This search goes through 13 crystals that contain titanium one at a time, calculating the formation energy with MACE-MPA-0 in MACE, until one reaches -1.071 eV/atom within 0.100 eV/atom.

The table gives the mean nearest-neighbour distance of each candidate, taken from earlier calculations.

```
candidate         structure  mean nearest-neighbour distance (Å)
La2YTi3O9            P4/mmm                                2.122
Sr3ZrTi2O9           P4/mmm                                2.145
Sr2ZrTi2SnPb2O12       I4mm                                2.105
Ti2Ta2Si3Ge            Pmm2                                2.544
TiW3                  Fm-3m                                2.754
TiCu                   R-3m                                2.728
Ti2Ag                I4/mmm                                2.827
TiMoSi4                P2/c                                2.528
TiNbCN                  R3m                                2.159
SrTiSnPbSe6           F-43m                                2.758
Li2TiSiO5            P4/nmm                                1.760
ZrHfTiSiO8            I-4m2                                1.800
ZrTi2GeO8             I-4m2                                1.850
```

Going by earlier results for crystals that contain titanium, candidates with a larger mean nearest-neighbour distance should mostly have a higher formation energy, so the choice is made on that basis. The search starts with ZrTi2GeO8, giving -2.661 eV/atom. Below the target, hence a larger mean nearest-neighbour distance: Sr3ZrTi2O9, with 2.145 Å, gives -3.292 eV/atom. With Sr3ZrTi2O9 the result drifted away from the target, against expectation from the mean nearest-neighbour distance. So the mean nearest-neighbour distance is not all that counts, and we went on. Since the value falls short, we chose SrTiSnPbSe6, with a larger mean nearest-neighbour distance of 2.758 Å, and obtained -0.629 eV/atom. A straight line through the last two results puts the target at a mean nearest-neighbour distance of about 2.656 Å. Of those left, TiCu comes nearest (2.728 Å), and it gives 0.088 eV/atom. The result for TiCu moved away from the target, against the rule of thumb, so the mean nearest-neighbour distance is not all that counts. The search continues. To lower the result, a crystal with a smaller mean nearest-neighbour distance is required, and TiMoSi4, with 2.528 Å, is selected. It gives -0.505 eV/atom. The value is too high, so the next candidate, TiNbCN, has a smaller mean nearest-neighbour distance (2.159 Å). It yields -1.075 eV/atom. So this is the one, and the search is complete after six runs.